Calculations with r2SCAN+D3(BJ) in the unnamed plane-wave code, one candidate at a time, are used to find which of 10 crystals that contain gallium has a band gap of 1.480 eV, allowing 0.100 eV. Previous calculations supply the starting point here, namely the mean nearest-neighbour distance of each candidate:

\begin{tabular}{lr}
\hline
candidate & mean nearest-neighbour distance (Å) \\
\hline
Ga2CdBi2 (Cmmm) & 2.85 \\
MgGa2Se4 (R-3m) & 2.41 \\
Ga3In3TeSe5 (Cm) & 2.52 \\
Ga2InAs2P (P3m1) & 2.43 \\
GaInSeS (P-6m2) & 2.48 \\
AlGa2InO6 (Cm) & 1.87 \\
AlGa2In3P6 (P31m) & 2.40 \\
ScGaTeSe2 (R3m) & 2.68 \\
YGa3O6 (R3) & 1.96 \\
Ga2TeSe2 (R-3m) & 2.59 \\
\hline
\end{tabular}

Past results for crystals that contain gallium suggest that a larger mean nearest-neighbour distance mostly comes with a smaller band gap. The search leans on that tendency when picking candidates.

First in line is GaInSeS, with a calculated band gap of 1.222 eV.

The value lies below the target. A smaller mean nearest-neighbour distance is needed, and MgGa2Se4, with 2.41 Å, gives 0.826 eV.

MgGa2Se4 breaks the rule of thumb by moving away from the target, so more than the mean nearest-neighbour distance must be at work. The search continues nonetheless. Since the value is below the target, the search moves to a crystal with a smaller mean nearest-neighbour distance, namely AlGa2In3P6 (2.40 Å), which gives 1.484 eV.

This is within the tolerance of the target value, so this crystal is the answer.